Calculations with PBE+D3 in SIESTA 5.4.2 are used to find the pressure at which the mean nearest-neighbour distance of LiCl (rock salt) equals 2.481 Å within 0.009 Å. Only the settings 0, 2.5, 5 and 7.5 GPa are available for calculation, and no values in between can be run.

A first run at 0 GPa yields 2.554 Å. It is known that pressure usually brings the atoms closer together. Because the current value is too high, the next run used 5 GPa and obtained 2.455 Å. Since the target falls between the results at 0 GPa and 5 GPa, the next run is at 2.5 GPa, between them. It gives 2.498 Å. Between the adjacent settings 2.5 GPa and 5 GPa the result crosses 2.481 Å, but neither lands within the tolerance, so no available setting fits. The nearest result is 2.498 Å, from 2.5 GPa. A straight line through both results meets the target at roughly 3.5 GPa.

Each run mentioned above appears in the table below, listed in the order it was made.

```
pressure (GPa)  mean nearest-neighbour distance (Å)
0                                             2.554
5                                             2.455
2.5                                           2.498
```